For CaC2 (I4/mmm), which biaxial strain in the (100) plane brings the density to 2.200 g/cm³, within 0.004 g/cm³? Each trial is a PBEsol calculation in SIESTA 5.4.2. The available settings are 0, +0.8, +1.6 and +2.4 %. There are no runs at any other setting.

The first calculation, at 0 %, yields 2.288 g/cm³.

We know that stretching a crystal usually lowers its density. With the current value too high, that points to +0.8 %, and the run there gives 2.259 g/cm³.

A straight line through the last two runs reaches the target at about +2.43 %. The nearest available setting is +2.4 %, which gives 2.202 g/cm³.

+2.4 % gives 2.202 g/cm³, which meets the target of 2.200 g/cm³. That took three runs.